I wanted the share of Nb replaced by V at which YNb6Sn6 (P6/mmm) has a lattice parameter c of 9.518 Å, to within 0.020 Å. To find it, I ran r2SCAN in GPAW. I have 0, 16.7, 66.7, 83.3 and 100 % to choose from when setting up runs, and nothing in between.

At 66.7 % the result is 9.361 Å. That is too low, and one run does not show which way to go, so I tried 100 %. It gives 9.220 Å. Drawing a straight line through the last two results puts the target near 30 %. So next is 16.7 %, giving 9.514 Å. That is within the tolerance, so the search ends here.